**Search over biaxial strain in the (001) plane for a target volume per atom in GaMo4Te8 (F-43m)**

To find the biaxial strain in the (001) plane at which the volume per atom of GaMo4Te8 (F-43m) comes to 25.47 Å³ within 0.05 Å³, we ran PBE calculations in GPAW. The possible settings were -1, 0, +1 and +2 %, and runs were restricted to these.

A first run was made at +1 % and gave 25.77 Å³.
Because stretching a crystal usually gives it more volume and the last result was too high, the next setting followed directly: 0 %. Its run gave 25.45 Å³.
It lay within the tolerance, and the search stopped there.
Interpolated between the runs, exactly 25.47 Å³ would be reached at about +0.06 %.